Among 15 crystals that contain lead, a crystal with a Young's modulus of 46.91 GPa is sought, within a tolerance of 4.00 GPa. Each candidate is calculated in turn, with PET-OMat-S in UPET. Earlier calculations provide the mean nearest-neighbour distance for every candidate, as given in the following table.

```
candidate           mean nearest-neighbour distance (Å)
ThPb2 (P4/nmm)                                     3.26
TiNiGePb (Pmn2_1)                                  2.63
Si4GePb2C5 (Cm)                                    2.00
Li2MgGe2Pb (R3m)                                   2.71
ZnPbTe2 (R-3m)                                     3.01
SnPb2Se2S (Immm)                                   3.01
Ni2HgPb (P-6m2)                                    2.67
HgPb3S4 (Pm-3m)                                    2.96
Cs2GePbI6 (P4/mmm)                                 3.30
Mn2Al2GaPb (P4mm)                                  2.61
Si3Pb2 (C2/m)                                      2.50
HgPbTeSe (P3m1)                                    2.85
ZnCu2PbS4 (Pmn2_1)                                 2.35
HfGe5Pb4 (I-4)                                     2.73
SiGe2Pb (P-4m2)                                    2.55
```

For crystals that contain lead, previous results indicate that the Young's modulus is mostly lower when the mean nearest-neighbour distance is larger. This is used to order the candidates.

The search began with Si4GePb2C5. Its Young's modulus came out as 214.82 GPa. As the value is too high, the search moved to a larger mean nearest-neighbour distance, choosing ThPb2 (3.26 Å). The calculation gave 46.95 GPa. The result matches the target of 46.91 GPa, so this is the crystal that was looked for. The search took two runs.